### Selecting from crystals that contain carbon by band gap

The question is which of 8 crystals that contain carbon reaches a band gap of 1.0 eV, with a tolerance of 0.2 eV. PBEsol+D3(BJ) calculations in VASP 6.6.1 test one candidate at a time. The following values of formation energy for the candidates come from earlier calculations.

| candidate | formation energy (eV/atom) |
|---|---|
| Ca3SeC (Pm-3m) | -0.6362 |
| SnC (wurtzite) | 0.7036 |
| As2TeC2 (P-3m1) | 0.8170 |
| SiGe2C3 (P3m1) | 0.1639 |
| SnC (zinc blende) | 0.7085 |
| Ca3TeC (Pm-3m) | -0.6380 |
| CO2 (I-4m2) | -1.0664 |
| CO2 (R32) | -0.9414 |

Earlier results for crystals that contain carbon show that those with a higher formation energy mostly have a smaller band gap, and this guides the choice. The first calculation, for CO2 (I-4m2), gives 7.6 eV. Too high, so the search moves to a higher formation energy. SnC (zinc blende), at 0.7085 eV/atom, gives 0.8 eV. This crystal meets the target within the tolerance, which ends the search.